Among 12 crystals that contain gallium, we look for a band gap of 0.8 eV. A deviation of up to 0.1 eV is accepted. Candidates are calculated one by one with r2SCAN, using the unnamed code.

Here is the mean nearest-neighbour distance for each candidate, taken from earlier calculations.

| candidate | structure | mean nearest-neighbour distance (Å) |
|---|---|---|
| Gd2GaAu2P | P-6m2 | 2.71 |
| AlGaIn2N4 | R3m | 1.97 |
| Al3Ga2InAs6 | P3m1 | 2.47 |
| Al3Ga2InSb6 | P3m1 | 2.68 |
| Ga4Te2Se3S | Cm | 2.41 |
| Al2GaInSb4 | P3m1 | 2.69 |
| Ga8As7P | P3m1 | 2.43 |
| ScGa2N3 | Imm2 | 1.97 |
| YGaIn2N4 | I4/mmm | 2.16 |
| Al7GaAs8 | P-4m2 | 2.46 |
| LiGa2Rh | Heusler | 2.60 |
| GaN | NiAs type | 2.13 |

For crystals that contain gallium, a larger mean nearest-neighbour distance mostly means a smaller band gap. We use this to choose the next candidate. First candidate: Al3Ga2InSb6. Result: 0.3 eV. The result is below the target. Next: a crystal with a smaller mean nearest-neighbour distance, namely LiGa2Rh (2.60 Å). Result: 0.0 eV. The result for LiGa2Rh moved away from the target. This goes against the rule of thumb. So mean nearest-neighbour distance is not all that counts. The search goes on. Since the result is too low, we choose a crystal with a smaller mean nearest-neighbour distance. This is Ga8As7P, at 2.43 Å. Its result is 1.0 eV. A straight line through the last two results reaches the target at a mean nearest-neighbour distance near 2.46 Å. The closest candidate still left is Al7GaAs8 (2.46 Å), which gives 1.8 eV. Al7GaAs8 breaks the rule of thumb. Its result moved away from the target. Clearly mean nearest-neighbour distance is not the only factor. We go on. Since the result is too high, we choose a crystal with a larger mean nearest-neighbour distance. This is Al3Ga2InAs6, at 2.47 Å. Its result is 0.8 eV. The result is within the tolerance of the target. We have found the crystal.